Band gap of Al8Se5S3 (Pm) as a function of biaxial strain in the (001) plane

Target: a band gap of 1.061 eV (within 0.008 eV) for Al8Se5S3 (Pm). The biaxial strain in the (001) plane is varied and each setting is calculated with PBE+D3 in SIESTA. Before these calculations, all structures had been relaxed with PBE+D3(BJ). Calculations are available only at 0, +0.8, +1.6 and +2.4 %.

First run: +2.4 %, giving 1.009 eV.

Because the first run, at the end of the range, gave too low a value, all remaining candidates lie on one side. The next is +1.6 %, with a result of 1.064 eV. The result lies within the tolerance, and the search stops here.